# Selecting from crystals that contain lanthanum by net spin moment per atom

Which of 9 crystals that contain lanthanum has a net spin moment per atom of 0.73 μB, within 0.01 μB? We calculate the net spin moment per atom one candidate at a time with vdW-DF-cx in SIESTA. All crystal structures had been relaxed with PBE prior to these calculations. Each candidate's density of states near the Fermi level, taken from earlier calculations, is listed in the table.

<table>
<tr><th>candidate</th><th>structure</th><th>DOS within 0.2 eV of the Fermi level (states/eV per atom)</th></tr>
<tr><td>La2MnFeO6</td><td>P4/mmm</td><td>0.308</td></tr>
<tr><td>LaCrGe3</td><td>P6_3/mmc</td><td>0.389</td></tr>
<tr><td>La2FeCoO6</td><td>P4/mmm</td><td>0.565</td></tr>
<tr><td>LaMnO3</td><td>cubic perovskite</td><td>0.235</td></tr>
<tr><td>La2VFeO6</td><td>P4/mmm</td><td>0.423</td></tr>
<tr><td>La2VMnO6</td><td>P4/mmm</td><td>0.425</td></tr>
<tr><td>La2VRuO6</td><td>P4/mmm</td><td>0.488</td></tr>
<tr><td>La2CrFeO6</td><td>P4/mmm</td><td>0.435</td></tr>
<tr><td>La2VCrO6</td><td>P4/mmm</td><td>0.363</td></tr>
</table>

Earlier results show that crystals that contain lanthanum with a higher density of states near the Fermi level mostly have a smaller net spin moment per atom. The selection follows this trend. First, La2VFeO6 is calculated: 0.44 μB. The value is too low. La2MnFeO6, with a lower density of states near the Fermi level (0.308 states/eV per atom), gives 0.64 μB. The linear estimate is a density of states near the Fermi level of about 0.256 states/eV per atom. LaMnO3, whose density of states near the Fermi level is 0.235 states/eV per atom, comes nearest and gives 0.72 μB. With this result, the crystal matching 0.73 μB is found.